Suppose we need In3AsP2 (I-4m2) with an in-plane stress of −1.0 GPa, within 0.2 GPa. Which biaxial strain in the (100) plane achieves this? Calculations with PET-OMat-S in UPET will tell. Calculations are available only at the following settings: -1.6, -0.8, +0.8 and +1.6 %.

Starting at −1.6 %, the calculation yields −1.8 GPa. So far the result is too low. We know that more stretching needs more tensile stress. Following that, the next run uses +0.8 % and yields 0.9 GPa. Drawing a straight line through the last two points gives an estimate of about −0.89 %. We run the nearest setting, −0.8 %, and get −0.9 GPa. With this result inside the tolerance, the search ends after three runs.